This section determines the share of Al replaced by Ga at which the mean nearest-neighbour distance of YAl2N3 (Cmc2_1) reaches 1.9891 Å, within 0.0030 Å. The question is answered by calculations with PET-OMat-S in UPET 0.3.1. Calculations can be performed only at the following settings: 0, 25, 50, 75 and 100 %.

The starting point is 25 %, which gives 1.9662 Å.

This value is too low, and a single run does not indicate in which direction to proceed. A second run is therefore made at 50 %, giving 1.9719 Å.

The direction of the last step was correct, but its size was insufficient, so a run at 75 %, beyond the previous setting, follows. It gives 1.9900 Å.

This agrees with the target within the tolerance, so no further calculation is required.